The question is at which strain along [001] under uniaxial stress the volume per atom of Si5Ge3Sn2 (Cm) reaches 24.38 Å³, to within 0.02 Å³. We answer it by calculation with GFN1-xTB in tblite. We should keep in mind that runs can only be made at the following settings: -1.5, -0.75, 0, +0.75 and +1.5 %.

A first run at 0 % yields 24.20 Å³. The value so far is too low. Since stretching a crystal usually gives it more volume, the next setting should lie on the side this indicates, and so we take +1.5 %, which gives 24.37 Å³. This result is within the tolerance, so the search is finished.